# Selecting from crystals of space group P4/mmm by density

This search looks for a crystal with a density of 5.7 g/cm³, within 0.3 g/cm³, among 11 crystals of space group P4/mmm. The density is calculated with PBE in the unnamed code, one candidate at a time. The search uses the known mean atomic mass of each candidate, given below.

```
candidate,mean atomic mass (u)
HgH2,67.5
Cd3HgO4,75.2
Cd2BiO2,93.2
GeSn6,112.1
Sr5AlO2,62.1
AlGa2N2,38.9
Sc2ICl,63.1
TiPt5,170.5
NbC2,39.0
ScTa3F,121.4
Ru4Sn,104.6
```

In earlier results for crystals of space group P4/mmm, the mean atomic mass and the density mostly rise together. Candidates with a higher mean atomic mass are therefore expected to have a higher density. This guides the choice.

1. The first calculation is for TiPt5. The density is 17.2 g/cm³.
2. The target is lower than this result. The next choice is Sr5AlO2, whose mean atomic mass is lower, at 62.1 u. It gives 3.8 g/cm³.
3. The linear estimate through the last two points is a mean atomic mass of about 77.5 u. No remaining candidate matches it exactly. Cd3HgO4 is nearest, at 75.2 u, and gives 9.0 g/cm³.
4. The last two results define a straight line in mean atomic mass. This line meets the target near 66.9 u. HgH2 is nearest to that, at 67.5 u, and gives 7.2 g/cm³.
5. Since the value is too high, the next crystal needs a lower mean atomic mass. Sc2ICl has a mean atomic mass of 63.1 u. Its calculated value is 4.5 g/cm³.

Search outcome: no match. The wanted crystal should have a mean atomic mass between 63.1 u and 67.5 u, according to the results and the rule that guided the search. The remaining candidates all lie outside this range. Of the crystals computed, Sc2ICl came closest, with 4.5 g/cm³.